## Adjusting share of Sn replaced by Mg to reach a target density in SnSe (rock salt)

Calculations at the MACE-MPA-0 level in MACE are used here to find at which share of Sn replaced by Mg the density of SnSe (rock salt) equals 5.1 g/cm³, within 0.1 g/cm³. For now, the runs are limited to the settings 0, 25, 50, 75 and 100 %.

The first run, at 25 %, gives 5.5 g/cm³. The result lies above the target. To find out which way to move, a second run is made at 0 %, giving 5.9 g/cm³.

A straight line through the last two runs reaches the target at about 50 %. The nearest available setting is 50 %, which gives 5.1 g/cm³. This lies within the tolerance, so the search ends here.